Using the unnamed code and LDA, we look for the biaxial strain in the (110) plane at which the calculated minimum direct gap of CsPbBr2Cl (P4/mmm) equals 1.097 eV, allowing a deviation of 0.010 eV. For this task, the runs have been set up at -2, -1, 0, +1 and +2 % and at no other settings.

The first calculation, at 0 %, yields 1.209 eV.

That is above the target, but one point is not enough to know in which direction to move. A second run at −1 % gives 1.099 eV. This result is within the tolerance, which completes the search.